Calculations with rev-vdW-DF2 in VASP 6.6.1 tell us at which pressure the density of CdSnO2 (P4mm) equals 6.53 g/cm³ within 0.03 g/cm³. The available runs use 0, 1, 2 and 3 GPa, and nothing lies in between.

At 3 GPa, the first calculation yields 6.88 g/cm³.

At this point the value is too high. The next run uses 1 GPa, because pressure raises the density, and it gives 6.52 g/cm³.

That is close enough to the target of 6.53 g/cm³, and the search ends here.